Which of these 16 crystals of space group Cmmm reaches a mean nearest-neighbour distance of 2.6573 Å, within 0.0400 Å? We find out by running MACE-MPA-0 in MACE 0.3.16 on one candidate after another.

We start from the known mean atomic mass of each candidate:

| candidate | mean atomic mass (u) |
|---|---|
| YGa3N4 | 44 |
| Sc5InN6 | 35 |
| Ca8Bi4SO | 86 |
| Ba3ZrHf2O9 | 67 |
| ZrTi3C4 | 35 |
| AgW3 | 165 |
| La4CuPtO8 | 67 |
| HfTi3Se8 | 79 |
| SrCaFe4As4 | 65 |
| CrSiO4 | 24 |
| Sr4Fe4O11 | 39 |
| Si2GeSnO8 | 31 |
| Mn3Co2NiGe6 | 65 |
| HfTaO4 | 71 |
| Al3Ag | 47 |
| InSbS2O2 | 55 |

Earlier results give a guide for crystals of space group Cmmm: when the mean atomic mass is higher, the mean nearest-neighbour distance is mostly larger as well.

The first candidate is HfTaO4, and its mean nearest-neighbour distance comes out as 2.0579 Å. Below the target, so we choose AgW3, whose mean atomic mass of 165 u is higher, and obtain 2.7290 Å. Since the result is above the target, we pick Ca8Bi4SO, with a lower mean atomic mass of 86 u. Result: 2.7576 Å. This goes against the rule of thumb: Ca8Bi4SO takes us further from the target. The mean atomic mass is only part of the story, so we keep looking. Since the result is above the target, we pick HfTi3Se8, with a lower mean atomic mass of 79 u. Result: 2.6667 Å. That matches 2.6573 Å within the tolerance, so this crystal is our answer.